We want to find the biaxial strain in the (010) plane at which W3MoO12 (Pmmm) has an in-plane stress of −2.85 GPa, to within 0.70 GPa, using vdW-DF calculations in SIESTA. Calculations are available only at the following settings: -1.6, -0.8, +0.8 and +1.6 %.

Starting at +0.8 %, the result is 3.13 GPa. The value so far is too high. Since more stretching needs more tensile stress, the next setting to try is −0.8 %, which gives −3.32 GPa. That is close enough to the target of −2.85 GPa, and the search stops. If exactly −2.85 GPa is wanted, interpolation between the runs suggests about −0.683 %.